The target is a work function of 3.215 eV, with a tolerance of 0.080 eV. There are 14 films with (100) faces to choose from. We calculate them one at a time, with PBE in VASP.

Here is a table of the mean nearest-neighbour distance for all candidates. The values come from earlier calculations.

| candidate | crystal structure | film | mean nearest-neighbour distance (Å) |
|---|---|---|---|
| CoNiSi4(100) | C2/m | 18.7 Å | 2.30 |
| NiRuSi2(100) | P2_1 | 4.6 Å | 2.37 |
| Y3Al2(100) | P4_2/mnm | 4.1 Å | 2.97 |
| WMoN2(100) | Pnnm | 7.4 Å | 2.11 |
| Hf4CN(100) | Cmmm | 7.6 Å | 2.23 |
| La3ZnAl2Ga3(100) | – | 13 Å, Zn at the surface | 2.85 |
| DyFe2Ge2(100) | I4/mmm | 4.0 Å | 2.49 |
| VO2(100) | rutile | 11.5 Å | 1.86 |
| NiGe(100) | Pnma | 8.1 Å | 2.38 |
| Sc3In2N5(100) | C2/m | 9.3 Å | 2.17 |
| CaNi2Si2(100) | I4/mmm | 8.0 Å | 2.41 |
| TaPd3(100) | I4/mmm | 3.9 Å | 2.64 |
| Mg5In2W7(100) | – | 12 Å, In at the surface | 2.71 |
| InB2Sb3(100) | Imm2 | 5.9 Å | 2.38 |

Earlier results for films with (100) faces show a trend. Those with a larger mean nearest-neighbour distance mostly have a smaller work function. We use this to guide our choice.

1. The first candidate is NiGe(100). Its work function comes out as 4.596 eV.
2. The value lies above the target. The next candidate should have a larger mean nearest-neighbour distance. Y3Al2(100) has 2.97 Å, and it gives 3.188 eV.

This crystal fits. The search is over.